Which of the crystals that contain indium has the wanted minimum direct gap

The search covers 13 crystals that contain indium. Goal: a minimum direct gap of 3.99 eV, within 0.10 eV. Each candidate is run separately with PBE0 in the unnamed plane-wave code. Geometries were taken from PBEsol relaxations done before these calculations. Each candidate comes with a known mean atomic mass, as follows:

```
candidate,mean atomic mass (u)
GaInO3 (R3c),46.5
Sc2GaInN4 (P2_1/m),41.3
Sc3AlIn2N6 (P31m),39.6
YScInN3 (P3m1),48.5
InTlTe2 (I4/mcm),143.6
GaInAs2 (P3m1),83.6
GaInAs2 (P-4m2),83.6
AlGaIn4P6 (P3m1),61.8
AlIn2B3N6 (P31m),31.1
AlGaIn4N6 (P3m1),53.3
Cs2NaInF6 (Fm-3m),51.8
KIn2Cl3 (Immm),62.5
In2SbAs (R3m),106.6
```

For crystals that contain indium, a higher mean atomic mass has mostly come with a smaller minimum direct gap in earlier results, and the choice uses this.

1. GaInAs2 (P3m1) comes first, with a minimum direct gap of 1.14 eV.
2. Below target, so Sc2GaInN4 is chosen for its lower mean atomic mass of 41.3 u. It yields 3.32 eV.
3. To bring the value up, the next candidate has a lower mean atomic mass: AlIn2B3N6 (31.1 u). It returns 3.93 eV.

Done in three runs: this crystal is the one that was looked for.